At which strain along [0001] under uniaxial stress does the band gap of BaTiO3 (R3m) reach 4.50 eV, within 0.02 eV? We answer this with G0W0@PBEsol calculations in VASP. The relaxed structures come from PBE. The available settings are -2, -1, 0, +1 and +2 %. No other settings can be run.

At -2 %, the first run gives 4.11 eV. After a first run at the end of the range that came out too low, only one direction is left. -1 % gives 4.21 eV. From the last two runs, a straight line hits the target at roughly +1.9 %. At +2 %, the closest setting, the result is 4.50 eV. The value is close enough. The search ends after three runs.